**AlInAsP (P3m1): bulk modulus controlled by share of P replaced by Sb**

The aim was to find the share of P replaced by Sb for which the bulk modulus of AlInAsP (P3m1) equals 48 GPa within 1 GPa. All runs used PBE in the unnamed code. Calculations are available only at the following settings: 0, 33.3, 66.7 and 100 %.

At 66.7 %, the calculation gives 53 GPa. As the result lies above the target and a single run does not indicate which way to proceed, we tried 0 %, which gives 63 GPa. The previous change moved the value away from the target. A run on the opposite side, at 100 %, yields 48 GPa. This agrees with the target of 48 GPa within the tolerance, and the search ends after three runs.